# Search among crystals that contain hafnium for a target maximum zone-centre phonon frequency without LO shift

It is to be determined which of 12 crystals that contain hafnium reaches a maximum zone-centre phonon frequency without LO shift of 594.3 cm⁻¹, with a tolerance of 20.0 cm⁻¹. The calculations are run one candidate at a time in MACE, with MACE-MPA-0. From earlier calculations, the following values of volume per atom are available for the candidates:

```
candidate,volume per atom (Å³)
ZrHfSn2O8 (C2/m),12.87
HfTi2MoSi4 (Pmm2),15.38
HfSiGeSe6 (P2),38.82
HfGe2SnO8 (P-4m2),10.93
HfNbSi2O8 (I-4m2),10.98
HfTaSi4 (P2/c),15.25
Hf3Ta3C4 (P3m1),14.14
Hf2Cd3SnO9 (P3m1),13.83
HfTi2NbO8 (Pm),11.70
Ba3HfGeO7 (I4mm),15.30
HfMn (CsCl type),15.96
BaHfAg2O4 (C2/m),18.55
```

Previous calculations on crystals that contain hafnium mostly show a lower maximum zone-centre phonon frequency without LO shift for those with a larger volume per atom. The search was guided accordingly. The first candidate is HfNbSi2O8, for which 955.5 cm⁻¹ is obtained. Too high a value is found, so the search moves to a larger volume per atom. For BaHfAg2O4, with 18.55 Å³, 603.8 cm⁻¹ is obtained. With this, the sought crystal is found, and no further candidates were calculated.